# Search for a target formation energy among crystals of three elements

Calculations with SCAN+rVV10 in VASP are used to find which of 12 crystals of three elements has a formation energy of -0.8769 eV/atom to within 0.0500 eV/atom, treating one candidate at a time.

For each candidate, the volume per atom has already been calculated. The values are as follows.

```
candidate	volume per atom (Å³)
Sn4TeS7 (P3m1)	24.49
ScSiS3 (P-31m)	21.39
MgSn2S3 (Immm)	22.32
LiNbSe3 (R3c)	22.06
Pb2SeS (R-3m)	27.45
LiTaSe3 (R3c)	21.75
TaNb2W5 (I4/mmm)	16.24
ZrTiS6 (Pm)	19.82
AlPbP (P3m1)	25.37
HfZnN2 (P3m1)	11.83
MgHfN2 (I4_1/amd)	10.92
CdSiAs2 (I-42d)	23.63
```

Earlier results for crystals of three elements show that those with a larger volume per atom mostly have a higher formation energy. This guides the choice of candidates. The first candidate is MgHfN2, with a calculated formation energy of -1.8003 eV/atom. This is below the target, so a crystal with a larger volume per atom is taken next. The choice is ZrTiS6, whose volume per atom is 19.82 Å³, and it gives -1.3439 eV/atom. As the value is too low, a candidate with a larger volume per atom is selected, namely Sn4TeS7, with 24.49 Å³. Its result is -0.4305 eV/atom. The straight line defined by the two most recent results reaches the target at a volume per atom near 22.21 Å³. Accordingly, MgSn2S3 is calculated next, its volume per atom of 22.32 Å³ being the closest among those left. The result is -0.8003 eV/atom. On a linear estimate from the last two results, the target corresponds to a volume per atom of about 21.87 Å³. The nearest remaining candidate is LiTaSe3, with 21.75 Å³. It gives -0.8552 eV/atom. The crystal thus meets the target of -0.8769 eV/atom, and the search concludes.